## Finding a target Debye temperature among crystals of two elements

Search among 12 crystals of two elements for a Debye temperature of 461.60 K, tolerance 10.00 K. Each candidate run separately with PBE in SIESTA.

Volume per atom of the candidates, from earlier calculations:

| candidate | volume per atom (Å³) |
|---|---|
| LaP (rock salt) | 27.89 |
| YP (rock salt) | 22.78 |
| SiGe (zinc blende) | 22.38 |
| PtRu3 (Cu3Au type) | 14.20 |
| Ti3Ag (Cu3Au type) | 17.20 |
| Pd3Pt (Cu3Au type) | 15.22 |
| Li3In (Fm-3m) | 18.48 |
| AlRh (CsCl type) | 13.62 |
| BaCa3 (Fm-3m) | 44.56 |
| YN (rock salt) | 14.80 |
| WP (WC type) | 14.76 |
| NbP (NiAs type) | 16.04 |

Earlier results on crystals of two elements: as the volume per atom rises, the Debye temperature mostly falls. A larger volume per atom usually means a lower Debye temperature. This guides which candidate to try.

1. AlRh first. Result: 478.33 K.
2. The value is too high. With a larger volume per atom of 14.76 Å³, WP is next and gives 458.56 K.

WP: 458.56 K. On target. Finished.